We want the biaxial strain in the (110) plane at which SnO2 (rutile) has a strain normal to the plane of -0.9 %, within 0.1 %. The calculations for this are done with LAK in VASP. The available settings are -2.4, -1.2, +1.2 and +2.4 %, and runs can only be done at these values.

Our first run is at +1.2 %. It gives -0.5 %. The value so far is too high. Since a crystal that is stretched in a plane usually gets thinner across it, the next run uses +2.4 %, and it gives -0.9 %. This result is within the tolerance, and we are done after two runs.